To identify which of 11 crystals that contain titanium has a Sommerfeld coefficient of 3.1 mJ/(K²·mol of atoms) within 0.1 mJ/(K²·mol of atoms), we compute the Sommerfeld coefficient of individual candidates sequentially with PBEsol+DMFT in w2dynamics. The geometries used here were obtained from an earlier relaxation with r2SCAN. The calculations assume a paramagnet at 600 K.

Earlier calculations provide the quasiparticle mass enhancement for every candidate, as summarised in the following table.

| candidate | mass enhancement |
|---|---|
| TiGe2 (Fddd) | 1.116 |
| HfTiSi (P-62m) | 1.102 |
| TiWSiC (R3m) | 1.066 |
| Ti2InW (P4/mmm) | 1.119 |
| Hf2TiN3 (P2_1/m) | 1.134 |
| TiPt (Pmma) | 1.205 |
| TiAg3 (P6_3/mmc) | 1.743 |
| BaTiSe3 (cubic perovskite) | 1.062 |
| TiTe (NiAs type) | 1.456 |
| Ti2Cu3 (I4/mmm) | 1.374 |
| ZrTiSi (P-62m) | 1.104 |

Among crystals that contain titanium, previous calculations indicate that a larger quasiparticle mass enhancement generally accompanies a larger Sommerfeld coefficient, and the selection is made accordingly.

1. The initial candidate, TiWSiC, returns a Sommerfeld coefficient of 1.9 mJ/(K²·mol of atoms).
2. The value lies below the target. The next candidate, Hf2TiN3, has a larger quasiparticle mass enhancement of 1.134 and gives 0.9 mJ/(K²·mol of atoms).
3. For Hf2TiN3, the value departed from the target against expectation, so the quasiparticle mass enhancement alone does not determine the outcome. The search proceeds nonetheless. With the result too low, TiTe is selected for its larger quasiparticle mass enhancement (1.456). Its calculated value is 3.1 mJ/(K²·mol of atoms).

This crystal is therefore the one sought, and the search ends after three runs.